Finding the biaxial strain in the (0001) plane that sets the volume per atom of Ti2AlCuO6 (R3)

The volume per atom of Ti2AlCuO6 (R3) should come to 9.67 Å³, give or take 0.03 Å³. We vary the biaxial strain in the (0001) plane and compute the volume per atom with rigid-ion Morse in LAMMPS 22 Jul 2025. The search is limited to -1.2, 0, +1.2 and +2.4 %. Runs at other settings are not possible.

Starting at 0 % yields 9.50 Å³. Because stretching a crystal usually gives it more volume, a result that is too low calls for a move toward +2.4 %. That run gives 9.85 Å³.

The linear estimate is about +1.2 %. We use +1.2 %, the nearest setting, and obtain 9.67 Å³. The value is close enough. The search ends after three runs.